The aim is to identify which of 10 crystals that contain copper has a maximum atomic spin moment of 1.684 μB within 0.040 μB. Candidates are calculated one after another with PW91 in FLEUR MaX-R8.1. The geometries are those obtained from an earlier relaxation with PBE.

Earlier calculations provide the density of states near the Fermi level for each candidate. These values are collected below.

```
candidate	DOS within 0.2 eV of the Fermi level (states/eV per atom)
Co3Cu (R-3m)	1.01
CoCu (WC type)	0.97
Zn4FeCu (P6/mmm)	0.53
Co3Cu (Cu3Au type)	1.09
Fe2Ni5Cu (Pmmm)	0.75
Fe3Cu5 (Pmm2)	0.66
Co3Ni2Cu (P-3m1)	1.09
InCo2Cu (P3m1)	0.84
AlCo2Cu (P3m1)	0.85
NiCu (C2/m)	1.08
```

Candidates are selected using a trend found in earlier results for crystals that contain copper: those with a higher density of states near the Fermi level mostly have a smaller maximum atomic spin moment.

The first candidate is InCo2Cu, for which a maximum atomic spin moment of 1.838 μB is obtained. This result is above the target, so a crystal with a higher density of states near the Fermi level is taken next: AlCo2Cu, whose density of states near the Fermi level is 0.85 states/eV per atom. It gives 1.754 μB. A higher density of states near the Fermi level is sought in the next candidate because the last result lies above the target. This leads to CoCu, with 0.97 states/eV per atom, which gives 1.695 μB. Since 1.695 μB, obtained for CoCu, is within the accepted tolerance, CoCu is taken as the result of the search.